**Selecting from crystals of space group P2_1/c by density**

Sought is the one among 8 crystals of space group P2_1/c whose density equals 9.17 g/cm³ within 0.20 g/cm³. Each candidate is calculated in turn with HSE06 using the unnamed code. Known values of mean atomic mass for all candidates:

<table>
<tr><th>candidate</th><th>mean atomic mass (u)</th></tr>
<tr><td>Al2AuPt</td><td>111.5</td></tr>
<tr><td>PdIrGe2</td><td>111.0</td></tr>
<tr><td>ZrO2</td><td>41.1</td></tr>
<tr><td>LaAs2</td><td>96.3</td></tr>
<tr><td>HfO2</td><td>70.2</td></tr>
<tr><td>Al4RuOs</td><td>66.5</td></tr>
<tr><td>Ag2SO3</td><td>49.3</td></tr>
<tr><td>ScTaPb2O6</td><td>73.6</td></tr>
</table>

Among crystals of space group P2_1/c, a higher mean atomic mass has mostly gone with a higher density in earlier results, and the search uses this as a guide.

The search begins with PdIrGe2, which gives 11.79 g/cm³.

With the value above the target, ScTaPb2O6 is tried next for its lower mean atomic mass of 73.6 u. The result is 9.19 g/cm³.

Since the result falls within the tolerance of the target, this crystal is the answer and the search ends.